Target minimum direct gap in crystals of space group C222

Among 11 crystals of space group C222, the target is a minimum direct gap of 5.896 eV to within 0.200 eV. Calculations use HSEsol in VASP and treat one candidate at a time. Before the property calculations, each structure was relaxed with PBEsol. The mean atomic mass of each candidate is known in advance:

```
candidate  mean atomic mass (u)
WMo2Si6                   60.47
TiSi2O6                   22.23
Si2SnO6                   30.10
ZrSi2O6                   27.04
Zr2HfTiO8                 44.73
Ti2GeO6                   29.37
W2MoSi6                   70.24
HfTi3O8                   37.51
HfSi2O6                   36.74
Zr2HfTiS8                 55.44
Hf2TiO6                   55.65
```

Earlier results show a trend for crystals of space group C222. Those whose mean atomic mass is higher mostly have a smaller minimum direct gap, and this guides the selection.

1. First, HfTi3O8 is calculated. Its minimum direct gap is 3.680 eV.
2. Below target, so the search moves to TiSi2O6, with a lower mean atomic mass (22.23 u), and obtains 6.013 eV.

This value matches the target of 5.896 eV within the tolerance, so the search ends with this crystal.